The volume per atom of LaCuNCl (R3m) is to be brought to 22.180 Å³, within 0.090 Å³, by adjusting the pressure. Each run is a PBE+D3 calculation in CP2K 2026.2. The settings open to calculation are restricted to 0, 1.5, 3 and 6 GPa.

The initial run is made at 0 GPa and gives 23.189 Å³.

The last value was too high, and pressure lowers the volume per atom. Accordingly, 3 GPa is tried next and yields 22.205 Å³.

That result lies within the tolerance, and the search is complete.